I want the strain along [0001] under uniaxial stress at which Si5Ge6Pb (P3m1) has a transverse strain of −0.42 %, to within 0.04 %. The runs are PBE calculations in Quantum ESPRESSO. I can only run the calculations at -2, -1, +1 and +2 %.

I start at −1 %, which gives 0.23 %.

The last result is too high, and a crystal that is stretched in one direction usually shrinks across it. I therefore chose +2 % as the next setting. Result: −0.42 %. That is inside the tolerance, and I need no further runs.